We look for the biaxial strain in the (001) plane at which Mg3ZnO4 (Cmmm) has a density of 4.646 g/cm³. A deviation of up to 0.009 g/cm³ is accepted. The calculations use rigid-ion Morse in LAMMPS. Runs can be carried out at -3, -2, -1 and 0 % and at no other settings.

The first setting tried is −2 %. The calculation gives 4.582 g/cm³.

The last value was too low. It is known that stretching a crystal usually lowers its density. We therefore try −3 %. With this setting the result is 4.641 g/cm³.

This is within the tolerance of the target. The search stops here.